**Crystals that contain germanium: picking a crystal by its Debye temperature**

Among 14 crystals that contain germanium, you look for a Debye temperature of 204.35 K, with a tolerance of 20.00 K. The calculations run one by one in VASP 6.6.1 with PBE. Earlier calculations give the mean nearest-neighbour distance for every candidate. We collect these values in the following table.

```
candidate                  mean nearest-neighbour distance (Å)
Si7GeC8 (P3m1)                                          1.9012
Ge2PbS3 (P-3m1)                                         2.7793
Mg2Zn2SiGeO8 (Imm2)                                     1.8372
GeS (R3m)                                               2.5540
Si9Ge (I-4)                                             2.3723
Si3Ge2Sn (Imm2)                                         2.4621
GeSnO3 (cubic perovskite)                               2.1957
La3AlGe (Pm-3m)                                         3.0987
Ge3Pb (Cmcm)                                            2.5583
Mg2GeO4 (P-3m1)                                         1.8714
ZnGeN2 (R-3m)                                           2.1016
SiGe5N8 (I-4)                                           1.8192
GeTe (rock salt)                                        3.0072
Zr3GeO8 (Cmmm)                                          2.0102
```

Earlier results for crystals that contain germanium show that a larger mean nearest-neighbour distance mostly goes with a lower Debye temperature. We use this to choose the next candidate. Mg2GeO4 comes first, with a Debye temperature of 575.93 K. The result lies above the target. You move to a larger mean nearest-neighbour distance and pick GeS (2.5540 Å), which yields 300.84 K. A linear estimate from the last two results points to a mean nearest-neighbour distance near 2.7934 Å. The closest remaining candidate is Ge2PbS3 (2.7793 Å), which yields 315.86 K. Contrary to the rule, Ge2PbS3 moves away from the target. So the mean nearest-neighbour distance is only part of the picture, and the search goes on. To bring the value down, you take GeTe, with a larger mean nearest-neighbour distance (3.0072 Å), and obtain 281.73 K. Too high, so you choose La3AlGe, whose mean nearest-neighbour distance is larger at 3.0987 Å. The calculation gives 207.23 K. That matches the target of 204.35 K, and the search ends after five runs.